The aim is to find the biaxial strain in the (100) plane at which the isotopically pure lattice thermal conductivity at 300 K of FeSe2 (Pnnm) reaches 34.8 W/(m K), within 0.5 W/(m K). This is determined by a series of PET-MAD-S 1.6 calculations in UPET. Within this study, a crystal can be evaluated at -2.4, -1.2, 0, +1.2 and +2.4 % only.

The first run, at +1.2 %, gives 29.6 W/(m K).

As the result falls short of the target and its dependence on the setting is not yet known, a second point is taken at −1.2 %, which gives 34.8 W/(m K).

The target of 34.8 W/(m K) is thereby met within the tolerance, and the search stops here.